Goal: a Debye temperature of 517.0 K, within 20.0 K, among 11 crystals of four elements. Candidates are calculated singly with PBEsol in the unnamed code.

Previous calculations supply the mean nearest-neighbour distance for all candidates. They are collected in the following table.

```
candidate           mean nearest-neighbour distance (Å)
Al2CuAgS4 (I-4)                                   2.295
CsK3Tl4O4 (P1)                                    2.463
HfTi2TaN4 (I-4m2)                                 2.142
Si3Ge2SnN8 (Pm)                                   1.783
LaSc2S4Br (P4/mmm)                                2.557
ZrHfTi2N4 (P4mm)                                  2.105
K2TaSbO6 (P4/mmm)                                 2.151
Mg8TeSeS6 (Pm)                                    2.473
BaTi2PbO6 (Fm-3m)                                 2.136
Ti2Co3Pt2Ir (C2/m)                                2.616
TiIrRuW (P4mm)                                    2.562
```

The choice of candidate rests on a trend from earlier results for crystals of four elements. Those with a larger mean nearest-neighbour distance mostly show a lower Debye temperature.

We start with Al2CuAgS4 and obtain 338.6 K. The value falls short of the target. A crystal with a smaller mean nearest-neighbour distance is next, ZrHfTi2N4 with 2.105 Å, and it gives 683.7 K. From a straight line through the two latest results, the target lies at a mean nearest-neighbour distance of roughly 2.197 Å. We take K2TaSbO6, with 2.151 Å, and obtain 628.9 K. The search ends without a match. From the results so far and the rule that guided the search, the wanted crystal should have a mean nearest-neighbour distance between 2.151 Å and 2.295 Å. None of the untried candidates falls in that range. The closest result is that of K2TaSbO6, with 628.9 K.